### Looking for a target Young's modulus among crystals of space group P4/mmm

This search goes through 8 crystals of space group P4/mmm to find one with a Young's modulus of 80.4 GPa, within 10.0 GPa. The Young's modulus is calculated for one candidate at a time, using PET-OMAD-S+D3(BJ) in UPET 0.3.1.

From previous calculations, we already know the volume per atom of every candidate. They are listed below.

```
candidate,volume per atom (Å³)
SrCaAsBr,27.0
SrCaPBr,26.0
Sr2SeS,27.1
Rb2GeSnBr6,33.6
ScAlN2,9.7
ScInN2,11.6
NaLiCl2,18.4
CsRbSn2Cl6,32.1
```

For crystals of space group P4/mmm, earlier results suggest that the volume per atom and the Young's modulus tend to move in opposite directions: a larger volume per atom mostly means a lower Young's modulus. That guides which candidate to try.

1. We start with SrCaAsBr, which gives 63.2 GPa.
2. That is too low. The next candidate, SrCaPBr, has a smaller volume per atom (26.0 Å³) and gives 75.1 GPa.

So this crystal matches within the tolerance, and the search stops here.